# Finding the strain along [1-100] under uniaxial stress that gives Li13Sn5 (P-3m1) a chosen volume per atom

We want to know at which strain along [1-100] under uniaxial stress the volume per atom of Li13Sn5 (P-3m1) reaches 17.606 Å³, within 0.020 Å³. We answer this with PET-OMAD-S calculations in UPET. Runs are available at -1.6, -0.8, 0, +0.8 and +1.6 % and at no other settings.

We begin at 0 % and obtain 17.459 Å³.

The value obtained so far is too low. Since stretching a crystal usually gives it more volume, the next run uses +1.6 %, which gives 17.609 Å³.

This is within the tolerance, so the search is complete.